For YCuO2 (P6_3/mmc), the shear strain between [11-20] and [1-100] is to be found at which the band gap comes to 4.561 eV ± 0.004 eV. Each setting is calculated with DD-r2SCANH+SOC in the unnamed plane-wave code. The structures used here had been relaxed beforehand with a different method, r2SCAN. Calculations are available only at the following settings: 0, +1.2, +2.4 and +3.6 %.

A first calculation at +1.2 % returns 4.534 eV. Since the result is too low and the direction of change is not yet known, a second setting, +3.6 %, is tested. It gives 4.470 eV. From the last two results a linear estimate of +0.2 % follows. The nearest available setting to this is 0 %, which gives 4.560 eV. That is within the tolerance, and no further run is needed.